**Searching among crystals of space group Imm2 for a particular volume per atom**

The task: find among 11 crystals of space group Imm2 one whose volume per atom is 11.252 Å³, within 0.600 Å³. I worked through the candidates one at a time with PBEsol in Quantum ESPRESSO. Here is the mean atomic mass of each candidate, known in advance:

| candidate | mean atomic mass (u) |
|---|---|
| Ti2NbCN2 | 38.11 |
| HfIn2Cu2SnO8 | 55.85 |
| Hf3Ti | 145.83 |
| NiCuRu | 74.44 |
| GaIn4P5 | 68.39 |
| Al3As2N | 40.80 |
| YScAlN3 | 33.81 |
| Al3SbAsP | 51.43 |
| Al2In3Sb5 | 100.72 |
| BeCd2SeS2 | 62.82 |
| SnPb2SeS2 | 112.70 |

To pick the next candidate, I leaned on a pattern seen in earlier results for crystals of space group Imm2: where the mean atomic mass is higher, the volume per atom is mostly larger as well.

1. The search opens with Al3As2N, whose volume per atom turns out to be 17.762 Å³.
2. The value is too high, so the next candidate has a lower mean atomic mass: YScAlN3, at 33.81 u, giving 11.437 Å³.

That value is what I was looking for, so the search ends with this crystal.